# TaSiSnC (Pmm2) and the biaxial strain in the (001) plane needed for a target density

This search asks which biaxial strain in the (001) plane gives TaSiSnC (Pmm2) a density of 8.444 g/cm³, to within 0.020 g/cm³. Each step is a PET-OMat-S calculation in UPET. Only the settings -2.4, -1.6, -0.8 and 0 % are available for calculation.

At 0 %, the calculation returns 8.246 g/cm³. The current value is too low. It is known that stretching a crystal usually lowers its density, so the search shifts to -1.6 % and finds 8.449 g/cm³. That is within the tolerance, so the search stops here. Exactly 8.444 g/cm³ would come, by interpolation between the runs, at about -1.561 %.